Search for a target formation energy among crystals of space group P1

The question was which of 9 crystals of space group P1 had a formation energy of -2.99 eV/atom, within 0.10 eV/atom. I calculated the formation energy for one candidate at a time with PBEsol in the unnamed plane-wave code. Values of volume per atom for all candidates were available from earlier calculations, as follows:

<table>
<tr><th>candidate</th><th>volume per atom (Å³)</th></tr>
<tr><td>TaNbS5</td><td>22.4</td></tr>
<tr><td>Ge2SnTe2Se</td><td>26.7</td></tr>
<tr><td>ZnCdSn2As2P2</td><td>25.0</td></tr>
<tr><td>TaNbO5</td><td>12.7</td></tr>
<tr><td>ScAlGa4In2O12</td><td>11.2</td></tr>
<tr><td>FeGe2Te2Se</td><td>22.4</td></tr>
<tr><td>AlInCu2SeS3</td><td>20.1</td></tr>
<tr><td>TaNbSe5</td><td>26.0</td></tr>
<tr><td>Zr3WO8</td><td>11.3</td></tr>
</table>

I relied on a trend seen in earlier results for crystals of space group P1: a larger volume per atom mostly came with a higher formation energy.

1. I started with Ge2SnTe2Se, which gave -0.19 eV/atom.
2. Too high, so I moved to a smaller volume per atom and tried Zr3WO8, whose volume per atom is 11.3 Å³. The result was -3.01 eV/atom.

That was within the tolerance of the target, so this crystal was the one I was looking for.